I want the minimum direct gap of GaAlAs2 (R3m) to come to 0.63 eV, within 0.01 eV, and I search for the strain along [0001] under uniaxial stress that achieves this with PBE calculations in VASP. I can only run the calculations at 0, +1.2, +2.4 and +3.6 %, so the answer must be picked from these settings.

I begin with 0 %, which yields 0.67 eV. Because the first setting was already the last one available in its direction, a value that is too high leaves me with one side to search. I pick +1.2 % and obtain 0.62 eV. That is close enough to 0.63 eV, and the search ends.